### Finding a target lattice parameter c for Nb2C (CdI2 type) by varying the share of Nb replaced by Hf

Our question is simple to state: what share of Nb replaced by Hf brings the lattice parameter c of Nb2C (CdI2 type) to 5.320 Å, to within 0.020 Å? Calculations with HSE06 in the unnamed plane-wave code will tell us. Runs are available at 0, 33.3, 50, 83.3 and 100 % and at no other settings.

The first run, at 83.3 %, gives 5.251 Å. The value is below the target, but a single run does not show the direction. A second run at 50 % gives 5.129 Å. We moved away from the target, so the next run is on the other side, at 100 %. The result is 5.325 Å. That result is close enough to 5.320 Å, and we can stop.